Task: find the pressure that brings the lattice parameter a of SrTiO3 (P4mm) to 3.919 Å. The result may deviate by 0.002 Å. We compute with MACE-MPA-0 in MACE. The search is limited to the settings 0, 1.5, 3 and 6 GPa.

The search begins at 6 GPa. This gives 3.900 Å. The value so far is too low. We know that pressure usually shortens the lattice parameters. The next setting is therefore 1.5 GPa. It gives 3.927 Å.

From the last two runs, a straight line gives about 2.8 GPa. We take 3 GPa, the nearest setting. It returns 3.918 Å. This matches the target of 3.919 Å within the tolerance. The search ends after three runs.